At which biaxial strain in the (001) plane does the density of AlRu (CsCl type) reach 7.707 g/cm³, within 0.009 g/cm³? I answer this with SevenNet-0 calculations in SevenNet. For this exercise, runs are possible at 0, +0.8, +1.6 and +2.4 % only.

I start at 0 % and get 7.819 g/cm³. The current result is too high. I use the fact that stretching a crystal usually lowers its density to choose the side, and run +1.6 %. The result is 7.702 g/cm³. Close enough: the search finishes here, after two runs in total.